## Control of the Young's modulus of ZrP2S6 (P4_2/m) through the share of P replaced by As

At which share of P replaced by As does the Young's modulus of ZrP2S6 (P4_2/m) come to 23.25 GPa, within 0.50 GPa? We answered this with PBE calculations in the unnamed code. Only 25, 50, 75 and 100 % are available as settings for the runs.

Starting at 25 %, we obtain 26.89 GPa.

An extreme setting was tried first. It gave a value that was too high, which left settings on one side only. The second run, with 50 %, gave 23.43 GPa. This lies within the tolerance, which ends the search after two runs.